For TiSiC2 (P3m1), which strain along [0001] under uniaxial stress brings the band gap to 1.206 eV, give or take 0.004 eV? We find out by running PBE in Quantum ESPRESSO. Keep in mind that the runs are limited to -3, -2, -1 and 0 %.

Our first calculation is at 0 %, and it gives 1.140 eV. We started at the edge of the range and landed too low. From here the search can only go one way, so we try -1 %. This gives 1.204 eV. This lands close enough to 1.206 eV, and we stop.